We want to find the biaxial strain in the (0001) plane at which NaInSe2 (R-3m) has a band gap of 0.978 eV, give or take 0.009 eV. The runs use PBE+rVV10L in VASP. The settings available for a run are 0, +1.2, +2.4 and +3.6 %, and nothing in between.

The first run, at 0 %, gives 0.996 eV. With the first run at the end of the range already too high, every remaining candidate lies on one side. The workflow picks +2.4 % and obtains 0.887 eV. The target lies between the results at 0 % and +2.4 %, so we try +1.2 %, which sits between them. It gives 0.951 eV. The search ends without a match. The target 0.978 eV lies between the results for 0 % and +1.2 %, which are neighbouring settings, but neither result is within the tolerance. The closest is 0 %, with 0.996 eV. A straight line between the two results reaches the target at about +0.5 %.